# Searching among crystals that contain tantalum for a wanted mean nearest-neighbour distance

The goal is to find which of 8 crystals that contain tantalum has a mean nearest-neighbour distance of 2.436 Å, within 0.020 Å. The mean nearest-neighbour distance is calculated with LDA in SIESTA 5.4.2, one candidate at a time. The mean atomic mass is already known for every candidate. It is listed in the table below.

| candidate | structure | mean atomic mass (u) |
|---|---|---|
| TaVCN | P-6m2 | 64 |
| Li2TaNbO6 | P4/mmm | 38 |
| TaNi3 | Pmmn | 89 |
| TaCo6W | P-6m2 | 90 |
| TaPtSe4 | C2/m | 115 |
| TaNbO3 | Cm | 64 |
| Ca2TaO4 | Cmce | 46 |
| Ca2TaBiO6 | I4/m | 57 |

The choice of candidate follows earlier results. For crystals that contain tantalum, the mean atomic mass and the mean nearest-neighbour distance mostly rise together. The first candidate is TaPtSe4. Its mean nearest-neighbour distance comes out as 2.556 Å. Since the value is too high, the search moves to a lower mean atomic mass. The next candidate is TaCo6W, with 90 u. It gives 2.436 Å. The target of 2.436 Å is met within the tolerance. The search over crystals took two runs.